### Finding the isotropic strain that gives ZnCu (CsCl type) the wanted shortest interatomic distance

At what isotropic strain does ZnCu (CsCl type) reach a shortest interatomic distance of 2.521 Å, within 0.003 Å? To find out, I run calculations with PBE in the unnamed plane-wave code. Runs are possible only at the following settings: -2, -1.5, -1, 0, +0.5, +1, +1.5, +2, +2.5 and +3 %.

I start at +1 %, which gives 2.593 Å.
The value so far is too high. Since stretching the lattice lengthens the bonds, the next run moves to 0 %, which gives 2.567 Å.
Linearly, the last two runs point to about -1.77 %. The run at -2 %, as close as the settings allow, gives 2.516 Å.
The target lies between the results at -2 % and 0 %, so the next run is at -1 %, between them. It gives 2.541 Å.
Between -2 % and -1 % the value passes the target, so -1.5 % is next. It gives 2.529 Å.
The search ends without a match. The target of 2.521 Å lies between the results of -2 % and -1.5 %, which are neighbours among the available settings, yet both fall outside the tolerance. -2 % comes closest, at 2.516 Å. Interpolating linearly between the two gives about -1.81 % for the target.